**Screening crystals of space group R3m for a target minimum optical phonon frequency**

This example shows how to search 16 crystals of space group R3m for a minimum optical phonon frequency of 26.48 cm⁻¹, to within 4.00 cm⁻¹, by calculating the minimum optical phonon frequency of one candidate at a time with PBE in VASP 6.6.1.

Before we begin, it helps to look at the volume per atom of each candidate, known from earlier calculations.

| candidate | volume per atom (Å³) |
|---|---|
| KScTeS | 27.8 |
| In2SbAs | 33.0 |
| CsGeCl3 | 33.6 |
| ScZnInO4 | 13.1 |
| Si3Ge | 21.2 |
| In5As3P2 | 28.3 |
| KNO3 | 16.6 |
| RbIO3 | 19.9 |
| ScGaN2 | 13.3 |
| Al2PN | 15.3 |
| Ga2In3Sb2As3 | 29.9 |
| AlGaPN | 15.9 |
| InGaZnO4 | 12.2 |
| Al4InAs2P3 | 23.0 |
| LiBSe2 | 18.5 |
| LiCuBrF | 18.2 |

In earlier results for crystals of space group R3m, the volume per atom and the minimum optical phonon frequency mostly move in opposite directions, with a larger volume per atom going with a lower minimum optical phonon frequency. This tells us which candidate to pick.

We begin with In2SbAs, which gives a minimum optical phonon frequency of 36.95 cm⁻¹. Since the value is too high, we look for a larger volume per atom. CsGeCl3 has 33.6 Å³, and its result is 24.93 cm⁻¹. That falls within the tolerance, so the search among the crystals is complete.